# Finding a suitable volume per atom among crystals of two elements

Here the question is which of 12 crystals of two elements reaches a volume per atom of 10.7 Å³, within 1.0 Å³. The candidates are calculated with PBE in the unnamed plane-wave code, one at a time.

The table below gives the known mean atomic mass of each candidate.

```
candidate	mean atomic mass (u)
Ga8H (I4/mmm)	62.1
Rb2Ge (R3m)	81.2
ZrC (P6/mmm)	51.6
RuO2 (rutile)	44.4
CdI (wurtzite)	119.7
CdSi3 (P4/mmm)	49.2
Si2P3 (P-3m1)	29.8
KRu (CsCl type)	70.1
B3As2 (P-3m1)	36.5
TiC (CsCl type)	29.9
TaSi2 (Pn-3m)	79.0
NaF (Pm-3n)	21.0
```

In earlier results for crystals of two elements, the mean atomic mass and the volume per atom have mostly risen together, so that a higher mean atomic mass usually means a larger volume per atom. We follow this pattern when choosing the next candidate.

1. For the first candidate, Ga8H, the volume per atom is 17.5 Å³.
2. Too high. ZrC, with a lower mean atomic mass of 51.6 u, comes next. It yields 18.2 Å³.
3. ZrC does not behave as the rule of thumb predicts, since its result moved away from the target. So other factors besides the mean atomic mass play a part, and the search continues. Since the value lies above the target, I choose a crystal with a lower mean atomic mass. This is RuO2 (44.4 u), which gives 10.6 Å³.

With this result the search ends: this crystal is the one that was looked for.